The goal is a minimum direct gap of 1.127 eV, within 0.030 eV, for Ag2SO4 (Fddd). The setting to adjust is the thickness of a film with (001) faces, and each run uses LDA in SIESTA 5.4.2. Before these calculations, the structures had been relaxed with another method, PBE. You may choose from 6.1, 9.2, 12.3 and 15.3 Å, and no other settings are possible.

Starting at 12.3 Å, the result is 1.293 eV. The value is too high. One run alone does not tell the direction, so we try 15.3 Å next and get 1.148 eV. This result lies within the tolerance, and the search ends here.